This search goes through 9 crystals that contain lutetium to find one with a band gap of 2.8 eV within 0.1 eV. The calculations use LDA (VWN) in FLEUR, one crystal at a time. These calculations start from structures that had previously been relaxed with r2SCAN.

The mean atomic mass of each candidate is already known and is listed in the following table.

| candidate | structure | mean atomic mass (u) |
|---|---|---|
| Lu2SnTe | I-42d | 149 |
| LaLuMgO4 | I4mm | 57 |
| LuYTl6 | P4/mmm | 186 |
| LuPtSn | P-62m | 163 |
| LaLuAl2O6 | P4/mmm | 46 |
| LuSi | Cmcm | 102 |
| LuIr | CsCl type | 184 |
| LuNiSb | half-Heusler | 118 |
| LuYO3 | P3m1 | 62 |

For crystals that contain lutetium, previous results indicate that the band gap is mostly smaller where the mean atomic mass is higher. This trend is used to choose candidates.

For LuSi, the first crystal calculated, the result is 0.0 eV.

That is below the target, so we choose LaLuAl2O6, whose mean atomic mass of 46 u is lower. It gives 3.1 eV.

Following a straight line through the last two results, the target should lie near a mean atomic mass of 51 u. The closest remaining candidate, LaLuMgO4 at 57 u, gives 2.8 eV.

This is within the tolerance: LaLuMgO4 has a value of 2.8 eV.